## Formation energy as the selection criterion among crystals that contain boron

Which of 11 crystals that contain boron has a formation energy of -1.11 eV/atom, within 0.04 eV/atom? To answer this, PBE+D3(BJ) calculations in GPAW were run for one candidate at a time. The candidates and their known mean atomic masses are listed below.

<table>
<tr><th>candidate</th><th>structure</th><th>mean atomic mass (u)</th></tr>
<tr><td>Al3B3SbP2N3</td><td>P-62m</td><td>28.3</td></tr>
<tr><td>InB5N6</td><td>R32</td><td>21.1</td></tr>
<tr><td>Al3B3Sb2N4</td><td>Amm2</td><td>34.4</td></tr>
<tr><td>AlBP2</td><td>P3m1</td><td>24.9</td></tr>
<tr><td>B2SbP</td><td>P3m1</td><td>43.6</td></tr>
<tr><td>AlB3AsN3</td><td>Pmm2</td><td>22.0</td></tr>
<tr><td>AlB2P3</td><td>P3m1</td><td>23.6</td></tr>
<tr><td>InB7N8</td><td>Amm2</td><td>18.9</td></tr>
<tr><td>AlB3SbN3</td><td>P3m1</td><td>27.9</td></tr>
<tr><td>AlB7N8</td><td>Cm</td><td>13.4</td></tr>
<tr><td>ScB5N6</td><td>P-62m</td><td>15.3</td></tr>
</table>

The search drew on earlier results for crystals that contain boron, in which a higher mean atomic mass mostly coincided with a higher formation energy. The first calculation, for ScB5N6, returned -0.97 eV/atom. The result lay above the target. The next candidate, AlB7N8, had a lower mean atomic mass (13.4 u) and gave -1.08 eV/atom. This was the crystal sought, and the search for -1.11 eV/atom ended after two runs.